A target lattice parameter a of 3.083 Å for Mo (bcc), within 0.002 Å, is approached by varying the pressure, with each run computed using LDA in VASP. The accessible settings were limited to 0, 2.5, 5, 7.5 and 10 GPa, and no intermediate values were considered.

The search is started at 0 GPa, where 3.116 Å is obtained. The current value was too high. Given that pressure usually shortens the lattice parameters, a run at 2.5 GPa was carried out, and 3.107 Å was found.

Linear estimation based on the last two runs gives a setting of about 9.2 GPa. The run at 10 GPa, the closest available, results in 3.083 Å. With this value, the target of 3.083 Å is reached within the tolerance after three runs, and the search was stopped.

All runs described above are listed in the table below in the order in which they were performed.

| pressure (GPa) | a (Å) |
|---|---|
| 0 | 3.116 |
| 2.5 | 3.107 |
| 10 | 3.083 |